This section identifies which of 9 crystals that contain cadmium has an elastic constant C13 of 23.2 GPa, within 1.0 GPa. We calculated candidates one by one with PBEsol in the unnamed plane-wave code.

Earlier calculations give the volume per atom of every candidate. These values are listed below.

```
candidate    structure  volume per atom (Å³)
CdPb2SeS2        P-3m1                 24.39
Al2CdTe4         P-42m                 31.65
ZnCd4Te3Se2        R3m                 30.41
MgCd2HgS4        I-42m                 24.27
CaCdSnH2          P3m1                 17.23
GaCd2AgSe4       I-42m                 26.17
K4CdP2            R-3m                 35.06
MgCdHgSe3         P3m1                 27.68
BaCd2Sb2         P-3m1                 31.37
```

The choice of candidates followed a trend from earlier results for crystals that contain cadmium. In these, the elastic constant C13 mostly falls as the volume per atom rises.

The first calculation, for MgCd2HgS4, gives 53.8 GPa.

The result exceeds the target. K4CdP2, with its larger volume per atom of 35.06 Å³, gives 8.2 GPa.

A straight line through the last two results points to a volume per atom near 31.51 Å³. The nearest candidate left is Al2CdTe4 (31.65 Å³), and it gives 22.8 GPa.

The result lies within the tolerance. This crystal is the one sought for a target of 23.2 GPa, found after three runs.